At what share of Zn replaced by Mg does the volume per atom of Zn3CdTe4 (Pm) come to 29.6 Å³, within 0.2 Å³? Calculations with r2SCAN+D3(BJ) in the unnamed code answer this. The computed data cover only the settings 0, 33.3, 66.7 and 100 %.

The first run, at 100 %, gives 33.6 Å³. The next run uses 66.7 % and gives 32.2 Å³. It lies on the only remaining side, because the first run, at an extreme setting, was too high.

A linear estimate places the target at about 5 %. The run at the nearest setting, 0 %, yields 29.6 Å³. As this lies within the tolerance, no further runs are needed. The search took three runs.

The runs are tabulated below in order of execution.

| share replaced (%) | volume per atom (Å³) |
|---|---|
| 100 | 33.6 |
| 66.7 | 32.2 |
| 0 | 29.6 |